I searched for the biaxial strain in the (0001) plane that gives Zn3SeS2 (P3m1) a volume per atom of 20.62 Å³, accepting a deviation of 0.06 Å³. All runs used PET-OMAD-S with UPET. Runs are possible at 0, +1.5, +3 and +4.5 % and at no other settings.

At 0 %, the calculation gives 20.24 Å³. Because stretching a crystal usually gives it more volume, and the current value is too low, the appropriate next step is +1.5 %. The run there gives 20.66 Å³. With the result inside the tolerance, the search stops at this point. If one interpolates between the runs, a value of exactly 20.62 Å³ corresponds to about +1.36 %.